**Finding the biaxial strain in the (0001) plane that gives SiS2 (CdI2 type) the wanted mean nearest-neighbour distance**

We want the biaxial strain in the (0001) plane at which SiS2 (CdI2 type) has a mean nearest-neighbour distance of 2.331 Å, to within 0.002 Å. To find it we run MACE-MPA-0+D3(BJ) in MACE at several settings. Calculations can be done at -1.5, 0, +1.5 and +3 %, and at no other setting.

Our first setting is 0 %. It gives 2.300 Å. Our last value was too low, and since stretching a crystal usually moves its atoms apart, we know where to look next. The run at +3 % gives 2.332 Å. That is close enough to 2.331 Å to count, so the search ends after two runs.